Sought here is the biaxial strain in the (001) plane that gives Sn2SeS3 (Ima2) a volume per atom of 24.93 Å³ within 0.04 Å³. The values come from PET-OMat-S in UPET. At settings other than -1, -0.5, 0, +0.5 and +1 %, no runs can be done.

A first calculation at +1 % returns 25.52 Å³. It is known that stretching a crystal usually gives it more volume. With the current value too high, that points to +0.5 %, and the run there gives 25.32 Å³. Drawing a straight line through the last two points puts the target near -0.48 %, so -0.5 % comes next and gives 24.94 Å³. This falls within the tolerance, so the search for 24.93 Å³ ends with three runs.